The task is to find the pressure at which the change in volume per atom of Si3Ge2Sn3C4 (P3m1) reaches −3.12 %, within 0.10 %. We answer it with r2SCAN+rVV10 calculations in the unnamed code. Calculations are available only at 1, 2, 3 and 4 GPa, so the answer has to be chosen from among these settings.

The search opens with a run at 2 GPa, which gives −2.18 %. This is too high, and with a single run it is not clear which way to go, so a second run is made at 3 GPa. It gives −3.13 %. With this result inside the tolerance, the search is finished.